### ZrHfS4 (single layer): biaxial strain in its plane required for a target mean nearest-neighbour distance

For ZrHfS4 (single layer), the biaxial strain in its plane giving a mean nearest-neighbour distance of 2.537 Å within 0.002 Å is sought by calculation (PBE, GPAW 26.7.0). Available settings for the runs: -3, -1.5, 0, +1.5 and +3 %. No other values can be run.

The first calculation, at 0 %, yields 2.560 Å. The value is too high. Stretching a crystal usually moves its atoms apart, so the search moves to -3 %, which gives 2.538 Å. Search complete after two runs: -3 %, with 2.538 Å.